Here the question is which crystal among 11 crystals of three elements reaches a mean nearest-neighbour distance of 2.4925 Å, within 0.0300 Å. We calculate the mean nearest-neighbour distance candidate by candidate with PET-MAD-S 1.6 in UPET 0.3.1.

We can use the mean atomic mass, which is already known for all candidates, and which the table below lists.

| candidate | structure | mean atomic mass (u) |
|---|---|---|
| Hf2TiSi3 | P-3m1 | 81.5 |
| SiSnC | Cm | 52.9 |
| Al5Ga3As8 | P3m1 | 59.0 |
| NaLi2F3 | I4/mmm | 15.6 |
| Zn2Cu3Pd | P-3m1 | 71.3 |
| GaInAs2 | Cm | 83.6 |
| NiPdGe2 | Pmn2_1 | 77.6 |
| TiNbN2 | R3m | 42.2 |
| CdRh2Ge3 | Fmm2 | 89.4 |
| CdPbS2 | Pmn2_1 | 95.9 |
| Si5GeN8 | Cc | 23.2 |

For crystals of three elements, earlier results suggest that a higher mean atomic mass mostly goes with a larger mean nearest-neighbour distance. This trend helps us decide which candidate to try next.

We begin the search with TiNbN2, obtaining a mean nearest-neighbour distance of 1.9752 Å. Since we are below the target, the next candidate should have a higher mean atomic mass. We choose GaInAs2, whose mean atomic mass is 83.6 u, and get 2.5017 Å. That makes this crystal the one sought, and no further candidates need to be checked.